## Finding the strain along [0001] under uniaxial stress that gives ZrHf2Ti2N5 (R-3m) a set volume per atom

MACE calculations with MACE-MPA-0 guide the search. The target is a volume per atom of 10.97 Å³ for ZrHf2Ti2N5 (R-3m), within 0.01 Å³. We vary the strain along [0001] under uniaxial stress. The runs exist for -1.5, -0.75, 0, +0.75 and +1.5 %, and for no other settings.

The search starts at +0.75 %, with a result of 11.01 Å³.

Physics points the way here: stretching a crystal usually gives it more volume. With the value too high, we pick 0 %. The result is 10.97 Å³.

The result is within the tolerance, so no further run is needed.